The aim is to find the biaxial strain in the (110) plane at which GaAlP2 (P-4m2) has a Poisson's ratio of 0.2429 within 0.0010, using PBEsol calculations in Quantum ESPRESSO 7.5. Runs are available only at 0, +1.2, +2.4 and +3.6 %.

The search starts at 0 %, where the value is 0.2610. The first result, obtained at the outermost setting, exceeds the target. All remaining settings therefore lie in one direction, and the next run, with +1.2 %, gives 0.2518. A straight line through the last two runs reaches the target at about +2.4 %. The nearest available setting, +2.4 %, gives 0.2431. The search is complete after three runs, since this value is within the tolerance.